Which of 15 crystals that contain tantalum has a formation energy of −0.80 eV/atom, within 0.07 eV/atom? We calculate the formation energy with PBEsol in VASP 6.6.1, one candidate at a time.

The table below gives the volume per atom for each candidate, taken from earlier calculations.

```
candidate   structure  volume per atom (Å³)
TaInGe2O6      P4/mmm                13.140
LiTa2Mo       Heusler                15.907
Hf2TiTaN4       I-4m2                10.653
Ti2TaVMo2        Pmma                15.983
Ta2SiSnC4        P3m1                13.564
TiTaSi           Ima2                15.410
Ta2NbSi6         C222                14.336
TiTaNb2Co4       Amm2                13.355
TaBeSi       P6_3/mmc                12.602
TaMo5          P4/mmm                15.690
Ta3N5            Cmcm                12.710
PrTaTe         P4/nmm                23.348
TaAl7CuW2          Cm                14.872
TaZn2SbAs4       Pmm2                24.742
ZrTaC2           Imma                11.755
```

The choice is guided by earlier results for crystals that contain tantalum, in which a larger volume per atom mostly goes with a higher formation energy.

Starting with TaMo5, we obtain −0.09 eV/atom. The result is too high. Going to a smaller volume per atom leads us to ZrTaC2 (volume per atom 11.755 Å³), with a result of −0.83 eV/atom. This crystal therefore meets the target of −0.80 eV/atom, and the search is complete.